To find the strain along [0001] under uniaxial stress at which the volume per atom of Mg3ZnO4 (R-3m) comes to 9.527 Å³ within 0.004 Å³, we ran PBEsol calculations in SIESTA. Runs were only possible at -0.5, 0, +0.5 and +1 %.

At +0.5 %, the first calculation gave 9.583 Å³. Because stretching a crystal usually gives it more volume and the last result was too high, the next setting followed directly: 0 %. Its run gave 9.553 Å³. Drawing a straight line through the last two results put the target near -0.43 %. The closest setting we could use was -0.5 %. It gave 9.525 Å³. It lay within the tolerance, and the search stopped there.